### Target band gap of SnO2 (rutile): scan over strain along [001] under uniaxial stress

We searched for the strain along [001] under uniaxial stress that brought the band gap of SnO2 (rutile) to 1.186 eV, within 0.020 eV, using LDA calculations in CP2K. Runs were limited to -3, -1.5, 0, +1.5 and +3 %, and the answer was sought among these settings only.

The search began with a run at -3 % and a result of 1.303 eV. The opening run sat at one end of the range of settings, and its result was too high. That left settings on one side only, and the run at 0 % that followed gave 1.080 eV. A linear estimate from the last two runs put the target at about -1.4 %, so we ran at -1.5 %, the closest setting available. It gave 1.192 eV. This was within the tolerance, and the search ended there.